### Tuning the mean nearest-neighbour distance of Tl3AsSe2S (Cm) by pressure

Calculations with PBEsol in Quantum ESPRESSO 7.5 are used to find the pressure at which the mean nearest-neighbour distance of Tl3AsSe2S (Cm) comes to 2.615 Å, to within 0.003 Å. Calculations are available only at 0, 2, 4 and 8 GPa.

A first calculation at 0 GPa yields 2.649 Å. So far the result is too high. It is known that pressure usually brings the atoms closer together. The search therefore moves to 4 GPa, and the result there is 2.614 Å. The result meets the target of 2.615 Å within the tolerance, so the search stops after two runs.